### Selecting among point defects in crystals that contain indium by defect formation energy

The question here is which of 14 point defects in crystals that contain indium has a defect formation energy of 2.7 eV, within 0.2 eV, with the defect formation energy calculated for one candidate at a time at the PBE level in VASP. Previous calculations have established the outward shift of the neighbours for each candidate, and the table that follows gathers these results.

```
candidate	crystal structure	defect	mean outward shift of neighbours (Å)
Al5GaIn2N8	P3m1	In-on-Al antisite (site 5 of 5), cell of 48 atoms	0.2
AlIn2SbAs2	Imm2	Sb vacancy, cell of 29 atoms	-0.1
In6P5N	C222	P vacancy (site 1 of 3), cell of 23 atoms	-0.1
In2O3	R-3c	O vacancy, cell of 29 atoms	-0.1
GaIn3O6	R3	In vacancy (site 3 of 3), cell of 39 atoms	0.2
InAlN2	P3m1	In vacancy (site 1 of 3), cell of 35 atoms	0.1
InCuO2	R-3m	Cu-on-In antisite, −2% biaxial strain in the (0001) plane, cell of 28 atoms	-0.1
AlGaIn2N4	Pm	N vacancy (next to 1 Al, 2 Ga and 1 In), cell of 31 atoms	0.0
InAgAu3	P3m1	In-on-Au antisite (next to 3 Ag, 6 Au and 2 In), cell of 30 atoms	0.0
Al2Ga2InSb5	R3m	Al-on-Ga antisite (site 2 of 2), cell of 30 atoms	0.0
In2CdO4	spinel	O vacancy, cell of 27 atoms	-0.1
InAuSe2	–	Au vacancy, sheet, cell of 35 atoms	-0.3
Al3InN4	Pm	Al-on-In antisite, cell of 32 atoms	-0.2
GaInN2	P-4m2	In vacancy, cell of 31 atoms	0.1
```

For point defects in crystals that contain indium, earlier results show that the outward shift of the neighbours and the defect formation energy mostly rise together, with a larger outward shift of the neighbours usually coinciding with a higher defect formation energy, and the search made use of this. The first candidate is the In vacancy in GaInN2, whose defect formation energy comes out as 5.4 eV. Too high a result leads next to the N vacancy in AlGaIn2N4, whose outward shift of the neighbours of 0.0 Å is smaller, and the calculation gives 2.8 eV. This value matches the target of 2.7 eV within the tolerance, so this crystal is the one sought.